Which of 14 crystals that contain nitrogen has an elastic constant C33 of 589.4 GPa, within 20.0 GPa? Calculations with MACE-MPA-0 in MACE 0.3.16 answer this, one candidate at a time. The table below gives the volume per atom of every candidate, taken from earlier calculations.

```
candidate	volume per atom (Å³)
GaInN2 (R-3m)	11.3
HfTiMo2CN3 (P3m1)	10.7
NbAlW3N5 (P3m1)	9.9
ScIn2N3 (P-3m1)	12.5
Zr2Hf2CN3 (P3m1)	12.2
Sc3AlInN5 (R3m)	11.2
Sc5Al2N7 (R-3m)	10.6
W2Mo3N5 (P-6m2)	9.9
VWCN (P3m1)	9.6
ZrHfTi2N4 (P4mm)	10.9
ScInN2 (P4/nmm)	12.3
TiTaN2 (P-3m1)	10.4
Ta2NbN3 (P-6)	11.4
BeReN2 (P6_3/mmc)	8.3
```

Earlier results for crystals that contain nitrogen show that those with a larger volume per atom mostly have a lower elastic constant C33. This guides the choice among the candidates.

We begin with Zr2Hf2CN3, for which the calculation gives 507.2 GPa. As the last result is too low, we move to Ta2NbN3, whose volume per atom is smaller at 11.4 Å³, and obtain 581.7 GPa. The value lies within the tolerance, so this is the crystal the search was meant to find.